We have 12 crystals of space group Pmmm and want one with a formation energy of -1.79 eV/atom, within 0.07 eV/atom. The formation energy is calculated for one candidate at a time, with PET-OMAD-S using UPET. For each candidate we already know the mean atomic mass, as the following table shows.

\begin{tabular}{lr}
\hline
candidate & mean atomic mass (u) \\
\hline
ZrTaC2 & 74.05 \\
Sc3AlN4 & 27.23 \\
NbWMo6 & 106.56 \\
ZrVPd2Si4 & 58.42 \\
YVB4 & 30.51 \\
GaIn3Te4 & 115.57 \\
Pt10Si2SnPb & 166.63 \\
Ta2CN & 96.98 \\
Hf3TiC4 & 78.92 \\
Hf3Ti5N8 & 55.43 \\
Hg6Te3SeS2 & 144.12 \\
Ti2CdPb & 103.84 \\
\hline
\end{tabular}

The choice is guided by earlier results for crystals of space group Pmmm. In these, a higher mean atomic mass mostly comes with a higher formation energy. First we calculate ZrVPd2Si4 and obtain -0.58 eV/atom. This is too high, so a crystal with a lower mean atomic mass comes next: Sc3AlN4, with 27.23 u. It gives -1.83 eV/atom. Since the result lies within the tolerance of the target, this is the crystal we were searching for.